## Finding the biaxial strain in the (0001) plane that gives GaAlP2 (P3m1) the wanted volume per atom

Task: find the biaxial strain in the (0001) plane at which the volume per atom of GaAlP2 (P3m1) reaches 19.77 Å³, within 0.06 Å³. Each trial is an LDA calculation in GPAW. You may choose from -2, -1, 0, +1 and +2 %, and no other settings are possible.

We start at 0 % and obtain 20.08 Å³.

So far the result is too high, and it is known that stretching a crystal usually gives it more volume. The search therefore continues with -2 % and obtains 19.48 Å³.

Drawing a straight line through the last two results gives an estimate of about -1.0 %. We run at -1 %, the nearest available setting, and get 19.78 Å³.

The target of 19.77 Å³ is now met within the tolerance, and the search is complete.